**Selecting from films with (11-20) faces by their electron affinity**

Using RPBE in SIESTA 5.4.2, we calculate the electron affinity of 12 films with (11-20) faces one at a time until one comes to 2.9 eV, within 0.1 eV. The calculations start from structures that had already been relaxed with PBEsol.

The following table summarises what earlier calculations tell us about the band gap of each candidate.

| candidate | crystal structure | film | band gap (eV) |
|---|---|---|---|
| ZnSnN2(11-20) | P3m1 | 3.4 Å | 1.098 |
| TaCuO3(11-20) | R-3c | 7.8 Å | 1.399 |
| In4AsP2N(11-20) | R3m | 4.0 Å | 1.798 |
| Al5AsP2N2(11-20) | R3m | 7.1 Å | 1.381 |
| MgCd3Se3S(11-20) | R3m | 6.4 Å | 2.132 |
| GaInAs2(11-20) | R3m | 6.2 Å | 0.380 |
| Y2AlInN4(11-20) | P3m1 | 7.2 Å | 1.400 |
| ZnHg4Se5(11-20) | R3m | 6.4 Å | 1.331 |
| Li2AlAuAs2(11-20) | R3m | 8.5 Å | 0.655 |
| AlIn2AsP2(11-20) | P3m1 | 8.2 Å | 1.352 |
| GaInN2(11-20) | P3m1 | 6.7 Å | 1.085 |
| MgZn3S4(11-20) | P3m1 | 9.6 Å | 3.264 |

Within films with (11-20) faces, earlier results show the band gaps and electron affinities mostly moving in opposite directions, with a larger band gap usually meaning a smaller electron affinity. This is what guides our choice. Our first choice is GaInAs2(11-20). Its electron affinity is 4.4 eV. To bring the result down, we choose MgCd3Se3S(11-20), whose band gap is larger at 2.132 eV. The calculation gives 3.5 eV. The result is above the target, so we pick a crystal with a larger band gap. MgZn3S4(11-20), at 3.264 eV, gives 2.9 eV. This is the crystal we were looking for, and the search ends here.